The target is a mean nearest-neighbour distance of 2.823 Å for NaH (rock salt), within 0.020 Å. The setting to vary is the share of Na replaced by K. Each run uses PBE in GPAW 26.7.0. The available settings are 0, 25, 50, 75 and 100 %, and no others.

The calculation at 75 % comes first. It gives 2.750 Å. The result is too low. To find which way to go, the next run is at 50 %. It gives 2.651 Å.

The last two runs give a straight line. It reaches the target at about 93 %. We run at 100 %, the nearest setting, and get 2.832 Å. That is close enough. The search took three runs.